We want to know the strain along [0001] under uniaxial stress for which the volume per atom of NaNbO3 (R3c) comes to 12.36 Å³ within 0.01 Å³. Calculations with PBE, carried out in VASP, will tell us. The set of possible settings is fixed: runs can be made at -1.5, -0.75, 0, +0.75 and +1.5 %, but not at any other value.

A first run at +0.75 % gives a value of 12.39 Å³.

Our current result is too high, and we know that stretching a crystal usually gives it more volume. This tells us which side of the range to search, and the next run, with -0.75 %, gives 12.28 Å³.

A straight line through the last two runs reaches the target at about +0.34 %. The nearest available setting is 0 %, and it gives 12.34 Å³.

Since 0 % and +0.75 % are neighbouring settings and neither of their results comes within the tolerance of the target, there is nothing left to try, even though the target of 12.36 Å³ lies between them. We therefore record 0 %, with 12.34 Å³, as the closest setting, and note that linear interpolation puts the target at about +0.30 %.